The question for TiCu (P4/nmm) is at which pressure its Fermi velocity reaches 3.912 ×10⁵ m/s, within 0.007 ×10⁵ m/s. We answer it with PBE calculations in SIESTA 5.4.2. We cannot choose the setting freely, because runs are possible only at 0, 1.5, 3 and 6 GPa.

Our first run is at 1.5 GPa. It gives 3.884 ×10⁵ m/s. Too low, then. To learn which way to go, a second run is made at 0 GPa, and it gives 3.845 ×10⁵ m/s.

From a straight line through the two latest points, the target should lie near 2.6 GPa. The closest setting available, 3 GPa, yields 3.916 ×10⁵ m/s. The value of 3.916 ×10⁵ m/s at 3 GPa lies within the tolerance, so the search is complete after three runs.